Finding a crystal with the wanted effective electron mass among crystals that contain aluminium

Which of these 12 crystals that contain aluminium reaches an effective electron mass of 0.206 mₑ, within 0.030 mₑ? We find out by running TASK in VASP on one candidate after another. For the structures, we relied on a prior relaxation with r2SCAN. Earlier calculations give us the band gap of every candidate, listed below.

```
candidate,band gap (eV)
AlIn2AsP2 (P3m1),2.19
AlPSe4 (I-4),2.30
Al4PN3 (Pm),1.85
BaZrAl2O6 (P4/mmm),2.59
AlGa2Ag3O6 (C2/m),1.95
Sc2AlIn2N5 (R3m),1.84
AlGa4In3As8 (Pm),0.84
Al3GaSb3P (R3m),1.17
Al5As2PN2 (R3m),0.39
AlGa4Sb5 (I-4m2),1.00
AlCdSbS (R3m),1.42
Al2InBiP2 (Cm),1.48
```

Among crystals that contain aluminium, a larger band gap mostly goes with a larger effective electron mass, according to earlier results. That helps us pick the next candidate.

First up is AlPSe4, with an effective electron mass of 0.722 mₑ. That is too high, so next we take a crystal with a smaller band gap: AlGa4In3As8, whose band gap is 0.84 eV. It gives 0.073 mₑ. The last two results, joined by a straight line, suggest a band gap of about 1.14 eV. Nearest among the rest is Al3GaSb3P with 1.17 eV, and it comes out at 0.156 mₑ. By a linear estimate, the target should sit at a band gap near 1.37 eV. So we try AlCdSbS, whose band gap of 1.42 eV is closest, and obtain 0.221 mₑ. This is the crystal we were looking for, found after four runs.